A search over number of layers for a chosen minimum direct gap of PbO (P4/nmm)

For PbO (P4/nmm), the question was at which number of layers its minimum direct gap would equal 2.52 eV, to within 0.03 eV. Runs with rVV10 in the unnamed plane-wave code were made to answer it. Only the settings 1, 2, 3 and 4 layers were available for the runs.

The first run, at 3 layers, gave 2.02 eV. Too low a value had been obtained, and with only one run the direction was unclear. At 4 layers, the second run gave 1.97 eV. Since the last step had led away from the target, the search turned to the other side, to 1 layer, which gave 2.50 eV. The result lay within the tolerance of the target, so the search for 2.52 eV was complete after three runs.